Which of the crystals of space group Pa-3 that contain oxygen reaches a given band gap

Which of 8 crystals of space group Pa-3 that contain oxygen has a band gap of 0.88 eV, within 0.07 eV? We calculate the band gap with PBE in FLEUR, one candidate after another. The crystal structures come from an earlier relaxation with PBEsol. The table below lists the known mean atomic mass of every candidate.

```
candidate  mean atomic mass (u)
InHO2                     36.96
RuO2                      44.36
IrO2                      74.74
SiO2                      20.03
GeO2                      34.88
SnO2                      50.24
TiO2                      26.62
TlHO2                     59.35
```

Earlier results for crystals of space group Pa-3 that contain oxygen show that those with a higher mean atomic mass mostly have a smaller band gap. This guides the choice of candidates.

The search starts at GeO2, whose band gap is 1.19 eV. To bring the result down, we take a crystal with a higher mean atomic mass, namely InHO2 at 36.96 u. Its result is 1.80 eV. Contrary to the rule of thumb, InHO2 takes the result further from the target, which shows that the mean atomic mass is not all that counts. Since the result is too high, the next candidate has a higher mean atomic mass. We choose SnO2 (50.24 u) and obtain 0.88 eV. This crystal meets the target of 0.88 eV, and the search stops.